Tuning the volume per atom of Si3Ge5 (Pm) by biaxial strain in the (010) plane

This entry determines, by PBE calculations in VASP 6.6.1, the biaxial strain in the (010) plane at which Si3Ge5 (Pm) attains a volume per atom of 22.9 Å³ within 0.1 Å³. I can only run calculations at the following settings: -1, 0, +1 and +2 %.

I start at 0 % and obtain 22.6 Å³.

I next try +1 %, because the current value is too low and stretching a crystal usually gives it more volume. The run gives 22.9 Å³. The result falls inside the tolerance, and I stop the search at this point.